## Searching crystals of space group Cmmm for a given formation energy

Our target is a formation energy of -0.62 eV/atom, within 0.06 eV/atom, among 9 crystals of space group Cmmm. The formation energy is calculated one crystal at a time with PBE in GPAW 26.7.0. Here are the candidates with their known mean atomic mass:

| candidate | mean atomic mass (u) |
|---|---|
| Fe5Pt2Os | 107.45 |
| Fe9Pt2Ge | 80.45 |
| TaMn | 117.94 |
| NbRu3O8 | 43.68 |
| Ti3SiO8 | 24.97 |
| WSiGe | 94.85 |
| Zr3NbN4 | 52.83 |
| HfSiSe4 | 87.08 |
| MnFe6Pt | 73.14 |

The choice is guided by earlier results for crystals of space group Cmmm, in which those with a higher mean atomic mass mostly have a higher formation energy.

The first candidate is Fe5Pt2Os, and its formation energy comes out as 0.01 eV/atom.

That is too high, so next we take a crystal with a lower mean atomic mass: HfSiSe4, whose mean atomic mass is 87.08 u. It gives -0.61 eV/atom.

Close enough to -0.62 eV/atom. This crystal is the one we were after.